This search identifies, among 14 crystals of space group P-6m2 that contain nitrogen, a crystal whose transverse speed of sound equals 3.726 km/s within 0.070 km/s, calculating one candidate at a time (MACE-MPA-0, MACE).

Known values of mean atomic mass for all candidates are given below.

```
candidate  mean atomic mass (u)
Sc5InN6                    35.3
TaNb5N6                    60.8
Zr2HfTaN4                  74.7
TaCrMo2N4                  60.1
ZrHf7N8                    90.8
VRuN2                      45.0
VCrMo2N4                   43.9
WMo2N3                     69.6
NbCrMo2N4                  49.1
Nb2W3C2N3                  80.3
Sc5GaN6                    31.5
HfWN2                      97.6
MnMoN2                     44.7
HfTiN2                     63.6
```

For crystals of space group P-6m2 that contain nitrogen, earlier results link a higher mean atomic mass mostly to a lower transverse speed of sound. This guides the selection.

We start with HfWN2, whose transverse speed of sound comes out as 2.512 km/s. This is too low, so a crystal with a lower mean atomic mass follows: TaCrMo2N4 (60.1 u), giving 3.970 km/s. A straight line through the last two results puts the target at a mean atomic mass of about 66.4 u. Of the remaining candidates, HfTiN2 (63.6 u) comes nearest and gives 4.008 km/s. Contrary to the rule of thumb, HfTiN2 moved the result away from the target. The mean atomic mass alone does not decide, and the search goes on. To lower the result, the next candidate has a higher mean atomic mass: Zr2HfTaN4 at 74.7 u, yielding 3.742 km/s. With this result, the crystal matching 3.726 km/s is found.